# Strain along [100] under uniaxial stress required for a given transverse strain of TaW2Mo3 (Pm)

The aim is to find the strain along [100] under uniaxial stress at which the transverse strain of TaW2Mo3 (Pm) reaches 0.188 %, within 0.040 %. This is determined by calculations with PET-MAD-S 1.6 in UPET 0.3.1. Of all conceivable settings, runs are possible only at -1.5, -0.75, +0.75 and +1.5 %.

The first setting tested was +1.5 %, giving -0.438 %. It is known that a crystal that is stretched in one direction usually shrinks across it. Because the current value is too low, +0.75 % was chosen next, and it yielded -0.217 %. From a straight line through the last two points, the target is expected at approximately -0.62 %, so the nearest available setting, -0.75 %, was used next, giving 0.211 %. The required value of 0.188 % is reproduced within the tolerance. No further settings were tried.